At which biaxial strain in the (001) plane does the density of Mg3Cu3As4 (P-43m) reach 4.53 g/cm³, within 0.01 g/cm³? Calculations with PBE in GPAW are used to find out. No setting other than 0, +1, +2 and +3 % is available for a run.

The first run, at 0 %, gives 4.57 g/cm³. The current result is too high, and stretching a crystal usually lowers its density. This points to +2 % as the next setting. The run there gives 4.50 g/cm³. The last two runs, joined by a straight line, meet the target near +1.1 %. Of the available settings, +1 % is closest. It gives 4.54 g/cm³. This is within the tolerance, and the search ends.

All runs are collected in the following table, in chronological order.

```
strain (%)  density (g/cm³)
0                      4.57
2                      4.50
1                      4.54
```